The task is to locate the pressure at which WSi2 (I4/mmm) reaches a volume per atom of 12.91 Å³, with a tolerance of 0.02 Å³. Calculations were done with LDA in the unnamed code. Runs are available only at 0, 2.1, 4.5 and 9 GPa.

Starting at 0 GPa yields 13.14 Å³. Current result: too high. It is known that pressure lowers the volume per atom. That points to 4.5 GPa, which gives 12.91 Å³. That is within tolerance of the target, so the search stops here.